Finding the biaxial strain in the (0001) plane that gives Sb2Te3 (R-3m) a target mean nearest-neighbour distance

For Sb2Te3 (R-3m), the mean nearest-neighbour distance should come to 3.047 Å, within 0.001 Å. Calculations with PBE+D3(BJ) in CP2K determine the biaxial strain in the (0001) plane needed. Calculations are available only at the following settings: -0.5, 0, +0.5 and +1 %.

We start at 0 % and obtain 3.052 Å.

The value so far is too high. Since stretching a crystal usually moves its atoms apart, the next run moves to -0.5 %, which gives 3.047 Å.

This lies within the tolerance of the target, so the search ends after two runs.